## Which of the crystals that contain lithium has the wanted formation energy

The task is to find, among 13 crystals that contain lithium, a crystal with a formation energy of −2.363 eV/atom, give or take 0.100 eV/atom. We compute the candidates one by one with PBEsol in VASP.

We already have the mean nearest-neighbour distance of every candidate from earlier calculations. The table shows them.

```
candidate       structure  mean nearest-neighbour distance (Å)
LiCu4As2P          P4/mmm                               2.3600
Li5MoAs2N          P4/mmm                               2.2048
Li4SnO4              I4/m                               1.9521
NaLiP2Se4              Cm                               2.3662
LiB             NiAs type                               1.9892
LiTa2AgO6             R32                               2.0263
LiAl3As2Se2         P-4m2                               2.4471
LiScI2N2           P2_1/c                               2.1144
Li4HgRh2Pb            R3m                               2.6680
SrLi2MgAsPO8           P3                               1.7757
Li2Lu         cubic Laves                               3.0082
LiIO4              I4_1/a                               1.8579
LiAgGeN2            P-4m2                               2.0157
```

We use a trend from earlier results for crystals that contain lithium: where the mean nearest-neighbour distance is larger, the formation energy is mostly higher.

First candidate: Li5MoAs2N, with −0.517 eV/atom. Since the result is too high, the next candidate has a smaller mean nearest-neighbour distance: SrLi2MgAsPO8, at 1.7757 Å, giving −2.431 eV/atom. That is the crystal we were after. The search ends.